The biaxial strain in the (10-10) plane required for MoP (WC type) to have a maximum zone-centre phonon frequency without LO shift of 358 cm⁻¹, within a tolerance of 2 cm⁻¹, is found through a series of PET-OMat-S calculations in UPET. Calculations are available only at the settings 0, +1.5, +3 and +4.5 %.

The first run, at 0 %, gives 402 cm⁻¹.

The value from the first run, made at the end of the available range, is too high. The search accordingly moves to the settings that remain on one side, beginning with +3 %, which gives 375 cm⁻¹.

A linear estimate from the last two results places the target near +4.9 %. The closest setting available, +4.5 %, yields 357 cm⁻¹.

The result therefore matches the target of 358 cm⁻¹ within the tolerance, and no further runs are needed.